At which share of Ge replaced by Si does the longitudinal speed of sound of GeO2 (rutile) come to 8.9 km/s, within 0.2 km/s? The question is addressed by calculations with PBEsol, carried out in VASP. Runs can be carried out at 0, 25, 50, 75 and 100 %, and at no other settings.

For the first run, at 50 %, the value obtained is 9.5 km/s.

With the result above the target and no direction yet known, a second run at 25 % is needed. It gives 8.8 km/s.

That value is acceptable, and the search is complete.